Search of crystals that contain oxygen by refractive index

We look for a crystal with a refractive index of 1.66, allowing 0.04. There are 13 candidates, all crystals that contain oxygen. The calculations use PBE in VASP 6.6.1, one candidate at a time.

The band gap of every candidate is known from earlier calculations. Here they are.

| candidate | band gap (eV) |
|---|---|
| Sr2ZrSnO6 (I4/m) | 3.840 |
| Li2HIO (Pnma) | 4.339 |
| SiGe3O8 (C2) | 3.599 |
| LiTa2AgO6 (Cmmm) | 1.650 |
| Hf2SiSnO8 (P2) | 3.583 |
| Mg2ZnCdO4 (P4mm) | 0.442 |
| SrTi2PbO6 (I4mm) | 2.068 |
| Na2LiRh3O6 (C2/m) | 1.207 |
| TiO2 (fluorite) | 1.104 |
| La3LuCl4O4 (I4mm) | 4.179 |
| ZrTiO4 (P2/c) | 2.752 |
| LaScSb2O6 (R3m) | 3.386 |
| BaTiO3 (Amm2) | 2.343 |

For crystals that contain oxygen, those with a larger band gap mostly have a lower refractive index. This guides the choice.

1. The first candidate is La3LuCl4O4. Its refractive index comes out as 2.07.
2. That is too high. So a crystal with a larger band gap is next: Li2HIO, with 4.339 eV. It gives 1.66.

This crystal matches the target. The search ends.